At which thickness of a film with (100) faces does the minimum direct gap of SiGeN2O (P2_1) reach 2.92 eV, within 0.01 eV? We answer this with PBE calculations in VASP 6.6.1. The setting must come from the list 4.8, 9.7, 14.5 and 19.3 Å, as these are the only values at which a run is possible.

At 4.8 Å, the starting point, the calculation yields 2.64 eV. The search begins at one end of the available settings. The result lies below the target, which points the search inward. The run with 9.7 Å follows and gives 2.79 eV. The direction is correct, yet the step falls short. The next run, at 14.5 Å, lies further on and yields 2.88 eV. Still short of the target after a step in the right direction, we go on to 19.3 Å and obtain 2.92 eV. The value falls within the tolerance, which concludes the search.

The runs discussed so far are summarised in the following table, in chronological order.

```
thickness (Å)  minimum direct gap (eV)
4.8                               2.64
9.7                               2.79
14.5                              2.88
19.3                              2.92
```